Using PBE in Quantum ESPRESSO 7.5, we look for the strain along [100] under uniaxial stress that brings the maximum zone-centre phonon frequency without LO shift of SiGeO4 (Cmmm) to 844.6 cm⁻¹, within 0.8 cm⁻¹. Any answer must be taken from the settings that can actually be run, which are 0, +0.5, +1 and +1.5 %.

The first run, at 0 %, gives 846.2 cm⁻¹. The first setting tried sits at the edge of the range, and the result was too high. Only settings on one side are left to try. +0.5 % comes next and yields 842.1 cm⁻¹. The search ends without a match. 0 % and +0.5 % are adjacent settings whose results bracket 844.6 cm⁻¹, yet both fall outside the tolerance. 0 % comes closest, giving 846.2 cm⁻¹. Interpolating linearly between them puts the target at roughly +0.20 %.